This section follows a search among 15 crystals of four elements for a maximum zone-centre phonon frequency without LO shift of 805.2 cm⁻¹, within 30.0 cm⁻¹, in which the candidates are calculated one at a time with PBEsol in VASP.

The table below lists the mean atomic mass, already known, for each of the candidates.

| candidate | mean atomic mass (u) |
|---|---|
| ZrHfSO (P3m1) | 79.4 |
| Al2Ga2AsP3 (Pm) | 45.2 |
| Ti2MoCN2 (I4/mmm) | 38.6 |
| Na3Ag3I2O2 (P-4m2) | 67.8 |
| GaIn4SbAs4 (R3m) | 95.0 |
| MgZnMo2O8 (P2) | 34.1 |
| CdSnPb2Se4 (R3m) | 120.2 |
| CsLiTa2O6 (Pmm2) | 59.8 |
| MgZn2BeTe4 (P3m1) | 84.3 |
| Pb4Te2SeS (C2/m) | 149.4 |
| Rb2NbBiO6 (Fm-3m) | 56.9 |
| Al2Ga3Sb4As (Imm2) | 82.5 |
| Sr2NbGaO6 (P4/mmm) | 43.4 |
| Zn2AlGa3O8 (R-3m) | 35.4 |
| ZrHfTi2O8 (Cmmm) | 41.1 |

Earlier results for crystals of four elements show that those with a higher mean atomic mass mostly have a lower maximum zone-centre phonon frequency without LO shift. This guides the choice among the candidates.

1. We begin with ZrHfSO, for which the calculation gives 367.8 cm⁻¹.
2. The value is below the target, and the next candidate is therefore MgZnMo2O8, whose mean atomic mass of 34.1 u is lower. Its result is 870.4 cm⁻¹.
3. Taking the last two results as lying on a straight line, one expects the target near a mean atomic mass of 40.0 u. We therefore calculate ZrHfTi2O8, whose mean atomic mass of 41.1 u is the closest left, and obtain 792.4 cm⁻¹.

The calculation for ZrHfTi2O8 gives 792.4 cm⁻¹, which meets the target, so ZrHfTi2O8 is the crystal sought.